The question in this section is which of 12 crystals that contain germanium has a minimum direct gap of 2.85 eV, to within 0.10 eV. The minimum direct gap was calculated one candidate at a time with PBEsol+U in VASP.

The mean nearest-neighbour distance of each candidate is already known from earlier calculations and is listed in the table below.

```
candidate  structure  mean nearest-neighbour distance (Å)
Hf3GeO8         P2/m                                2.000
Ti3GeO8         P2/m                                1.943
GeO2           Fd-3m                                1.741
GeSn3O8         P2/m                                1.998
GeSnO4          Cmmm                                1.939
SiGeO4         F-43m                                1.632
Mg2GeO4        I-42d                                1.825
Cd2GeO4        I-42d                                1.898
HfSi2GeO8       Immm                                1.829
Si3GeO8         P2/m                                1.794
SiGeO4          Cmmm                                1.811
TiGeO4          Cmmm                                1.927
```

For crystals that contain germanium, earlier results suggest that a larger mean nearest-neighbour distance usually goes with a smaller minimum direct gap. This trend helped to decide which candidate to try next.

The first candidate is TiGeO4, and its minimum direct gap comes out as 1.48 eV. As this is too low, a crystal with a smaller mean nearest-neighbour distance was needed, and Si3GeO8, at 1.794 Å, gives 3.67 eV. Based on a straight line through the last two results, the mean nearest-neighbour distance needed is about 1.844 Å. The closest remaining candidate is HfSi2GeO8 (1.829 Å), giving 2.33 eV. The last two results give a linear estimate of about 1.815 Å for the mean nearest-neighbour distance. Among those left, SiGeO4 (Cmmm) comes nearest at 1.811 Å, and its result is 2.84 eV. This is within the tolerance, so this crystal is the one that was being looked for.